## Searching crystals that contain oxygen for a chosen density

Among 12 crystals that contain oxygen, one with a density of 5.86 g/cm³, within 0.10 g/cm³, is wanted. The calculations are done with r2SCAN+D3(BJ)-ATM in the unnamed code, candidate by candidate.

Here are the candidates with their mean atomic mass, which is known in advance.

```
candidate	structure	mean atomic mass (u)
Al2O3	Pna2_1	20
Ba2LaTaO6	R-3	69
NbPO4	Cmcm	31
IrO2	Pa-3	75
Si3SnO8	Cmmm	28
MgZn2O3	P3m1	34
TiO2	P4_2/mnm	27
Ti2N2O	I4/mmm	28
BaSrZrHfO6	P4/nmm	59
Ba2ZrTiO6	P4/mmm	51
CdO	P4_2/mnm	64
MgZn3Cd2O6	P31m	45
```

Among crystals that contain oxygen, earlier results suggest that the density is mostly higher when the mean atomic mass is higher. The search makes use of this trend.

1. The first candidate is Al2O3, with a density of 3.79 g/cm³.
2. The value lies below the target. We therefore choose a crystal with a higher mean atomic mass, namely NbPO4 (31 u), which gives 4.75 g/cm³.
3. Drawing a straight line through the previous two points, the target should be near a mean atomic mass of 44 u. The nearest remaining candidate is MgZn3Cd2O6, at 45 u, which gives 5.73 g/cm³.
4. The linear estimate from the last two results is a mean atomic mass of about 47 u. The closest remaining candidate is Ba2ZrTiO6, with 51 u, and it yields 6.18 g/cm³.

The search ends without finding the crystal. As the rule guiding the search and the results so far suggest, its mean atomic mass should be between 45 u and 51 u. No candidate that has not yet been tried lies in this interval. Of the crystals computed, MgZn3Cd2O6 gave the closest value, 5.73 g/cm³.